# Density of SrMgVO4 (I4mm) as a function of pressure

We want the pressure that brings the density of SrMgVO4 (I4mm) to 4.68 g/cm³. A deviation of up to 0.02 g/cm³ is accepted. The runs use MACE-MPA-0, in MACE. Calculations can be run at 0, 5, 10 and 15 GPa, and at no other setting.

At 5 GPa, the starting point, the value is 4.42 g/cm³. The current value is too low. It is known that pressure raises the density. This points towards 10 GPa, which gives 4.56 g/cm³. On a straight line through the last two results, the target lies at about 14.3 GPa. At 15 GPa, the nearest available setting, we get 4.68 g/cm³. That is close enough to 4.68 g/cm³. The search stops after three runs.